We searched for the biaxial strain in the (001) plane that brought the volume per atom of TiCl4 (P2/c) to 23.983 Å³, within 0.040 Å³, using PET-MAD-S 1.6+D3(BJ) calculations performed with UPET 0.3.1. The grid of settings comprised -2.4, -1.6, -0.8 and 0 % only.

The initial setting was 0 %, giving 24.799 Å³. Because stretching a crystal usually gives it more volume, and the result up to that point was too high, -0.8 % was chosen next. It gave 24.493 Å³. A straight line through the last two runs reached the target at about -2.13 %. The nearest available setting was -2.4 %, which gave 23.984 Å³. This agreed with the target of 23.983 Å³ within the tolerance, and no more runs were needed after three runs.